## Searching over the strain along [0001] under uniaxial stress for a wanted minimum direct gap of MgGeN2 (R-3m)

Our goal is a minimum direct gap of 2.672 eV for MgGeN2 (R-3m), within 0.009 eV, and the setting we can change is the strain along [0001] under uniaxial stress. We find it by running PBE calculations in VASP 6.6.1. We cannot choose any setting we like here. The only ones we can run are -1.6, -0.8, 0, +0.8 and +1.6 %.

The first run, at -1.6 %, gives 2.763 eV. A value that is too high at an extreme setting narrows the search a good deal: only the settings on one side are left. Following this, we move on to 0 %. The calculation gives 2.675 eV. That result lies within the tolerance, and we can stop here. The search took two runs.